The task is to find which of 14 crystals that contain hafnium has a volume per atom of 15.062 Å³, within 0.400 Å³. The volume per atom is calculated for one candidate at a time with PBE+D3(BJ) in VASP. The following table lists the candidates with their mean atomic masses, which are known beforehand.

```json
[
  {"candidate": "Hf4Te2Se5S", "structure": "Pm", "mean atomic mass (u)": 116.34},
  {"candidate": "ZrHfTi2O8", "structure": "Pmm2", "mean atomic mass (u)": 41.12},
  {"candidate": "HfTaVS6", "structure": "P3m1", "mean atomic mass (u)": 66.97},
  {"candidate": "HfTaPtSe6", "structure": "Cm", "mean atomic mass (u)": 114.26},
  {"candidate": "HfTiS4", "structure": "P3m1", "mean atomic mass (u)": 59.10},
  {"candidate": "Hf2SnSe3S3", "structure": "Cm", "mean atomic mass (u)": 89.86},
  {"candidate": "HfS3", "structure": "P2_1/m", "mean atomic mass (u)": 68.67},
  {"candidate": "ZrHf4Se10", "structure": "P-3m1", "mean atomic mass (u)": 106.33},
  {"candidate": "HfSb2H2O6", "structure": "P-3m1", "mean atomic mass (u)": 47.27},
  {"candidate": "ZrHfBr6Cl2", "structure": "P1", "mean atomic mass (u)": 82.00},
  {"candidate": "Hf3SnS8", "structure": "P-3m1", "mean atomic mass (u)": 75.89},
  {"candidate": "HfSnS4", "structure": "C2/m", "mean atomic mass (u)": 70.91},
  {"candidate": "HfW3S8", "structure": "P-6m2", "mean atomic mass (u)": 82.21},
  {"candidate": "HfWTeS3", "structure": "P3m1", "mean atomic mass (u)": 97.69}
]
```

The selection uses a trend from earlier results for crystals that contain hafnium: where the mean atomic mass is higher, the volume per atom is mostly larger.

First run: ZrHfBr6Cl2, with a volume per atom of 31.162 Å³. Too high. Moving to a lower mean atomic mass, the next run is HfSb2H2O6 (mean atomic mass 47.27 u), with a result of 15.325 Å³. With this result the target of 15.062 Å³ is met. This is the crystal sought.